The question addressed here is which pressure gives TiCu (P4/nmm) a lattice parameter a of 3.04 Å, with a tolerance of 0.01 Å. The answer is obtained from PBEsol calculations in VASP. The set of admissible settings is restricted to 0, 3, 6 and 12 GPa.

The search begins at 0 GPa, where the result is 3.08 Å.

At this stage the result is too high. It is known that pressure usually shortens the lattice parameters. The search therefore moves to 3 GPa, where the calculated value is 3.06 Å.

A linear estimate based on the last two results places the target near 6.0 GPa. The run is made at the closest available setting, 6 GPa, and yields 3.04 Å.

As this lies within the tolerance, the search terminates here.